The question for Ti5Ta3Si8 (Pmm2) is at which share of Ti replaced by Hf its formation energy reaches -0.3735 eV/atom, within 0.0030 eV/atom. We answer it with PBE calculations in VASP. The calculations can only be run at the following settings: 0, 20, 60, 80 and 100 %.

We start at 20 % and obtain -0.3978 eV/atom. We are below the target, and with only one run the way forward is not clear. At 80 % the value is -0.3671 eV/atom. Drawing a straight line through the last two results, we expect the target near 67 %. We run the closest available setting, 60 %, and obtain -0.3754 eV/atom. This is within the tolerance of the target, so the search ends here.